At which biaxial strain in the (001) plane does the volume per atom of Ga3AsP2 (Cc) come to 19.9 Å³, within 0.1 Å³? Calculations with PBEsol in VASP 6.6.1 answer this. Only the settings -3, -2, -1 and 0 % can be used for the calculations.

The first run, at 0 %, gives 20.9 Å³.

The value so far is too high. Since stretching a crystal usually gives it more volume, the next run moves to -2 %, which gives 20.3 Å³.

The straight line through the last two points crosses the target at about -3.3 %. Running at -3 %, the closest available setting, gives 19.9 Å³.

This is within the tolerance, so the search ends here after three runs.